For 9 crystals that contain rubidium, the refractive index is computed candidate by candidate with r2SCAN+D4 in the unnamed plane-wave code until one reaches 1.38 within 0.01.

Earlier calculations give the band gap of each candidate:

```
candidate	structure	band gap (eV)
Rb4Br3Cl	Im-3m	5.0
RbZnF3	cubic perovskite	4.7
RbPF6	R-3	8.7
RbMgF3	cubic perovskite	8.4
RbCl	rock salt	5.6
Rb2IBrO6	R3m	3.7
RbAsF6	R-3	6.7
RbBrO3	R3m	4.3
RbCdF3	cubic perovskite	4.0
```

Previous results for crystals that contain rubidium establish a tendency for the refractive index to be lower where the band gap is larger. The search makes use of this.

1. Initial candidate: Rb2IBrO6, with 1.74.
2. Since the result is too high, the next candidate has a larger band gap. RbPF6, with 8.7 eV, gives 1.38.

This crystal is therefore identified as the one sought, and no further candidates are examined.